Target: an effective hole mass of 1.6 mₑ, within 0.1 mₑ, among 14 crystals that contain strontium. Candidates are calculated sequentially with PBEsol in GPAW 26.7.0. Values of band gap from earlier calculations are available for all candidates:

| candidate | structure | band gap (eV) |
|---|---|---|
| SrAg4Se2I2 | P4/mmm | 0.9 |
| BaSrHf2O6 | R3m | 3.6 |
| SrCaW2O8 | I-4 | 4.2 |
| BaSrO4 | I422 | 2.3 |
| SrSnF4 | R-3m | 3.4 |
| SrHfTiPbO6 | Pmm2 | 2.4 |
| Sr3As2 | P-3m1 | 0.6 |
| CsSrCl3 | Cmcm | 5.3 |
| SrSc2TiO6 | Imm2 | 2.8 |
| Sr2CaGa3Sn3H3 | R3 | 0.4 |
| Sr3HfTi2O9 | P-3m1 | 2.2 |
| SrGeH2O4 | I-42d | 4.2 |
| Sr2ZrHfO6 | P4/m | 3.4 |
| SrCa2Ga3Ge3H3 | R3 | 0.3 |

The search draws on a trend seen in earlier results for crystals that contain strontium, where a larger band gap mostly comes with a larger effective hole mass.

1. We begin with BaSrO4, which gives 1.2 mₑ.
2. The last result is short of the target, so the search moves to SrSc2TiO6, which has a larger band gap (2.8 eV). It returns 1.6 mₑ.

This is the crystal the search was looking for, so it ends here.